# Adjustment of share of Pt replaced by Pd to reach a set volume per atom for Pt4Si3Ge (Pm)

For Pt4Si3Ge (Pm), the share of Pt replaced by Pd giving a volume per atom of 15.459 Å³, to within 0.020 Å³, was sought through a series of calculations with PET-MAD-S 1.6 in UPET. Only the settings 0, 25, 50, 75 and 100 % were open to calculation.

The run at 25 % came first and gave 15.383 Å³. The value lay below the target. Since a single run gave no direction, a second was made at 75 %, giving 15.195 Å³. A linear estimate from the last two runs gave about 5 %, and the calculation was therefore made at 0 %, the nearest setting, yielding 15.472 Å³. The result lay within the tolerance around the target of 15.459 Å³, so no further run was made.